### Finding the share of Ir replaced by Co at which InFe3Ir4 (Pmmm) reaches a target density of states near the Fermi level

Task: find the share of Ir replaced by Co that gave InFe3Ir4 (Pmmm) a density of states near the Fermi level of 0.79 states/eV per atom, to within 0.02 states/eV per atom. The calculations were done with PBEsol in VASP. Only 0, 25, 50, 75 and 100 % were open to calculation, so the answer had to be chosen from among these values.

Starting at 75 %, we found 0.75 states/eV per atom.

Too low, but one run alone did not reveal which way to move. A run at 50 % followed and gave 0.80 states/eV per atom.

This was within the tolerance of the target, and the search ended after two runs.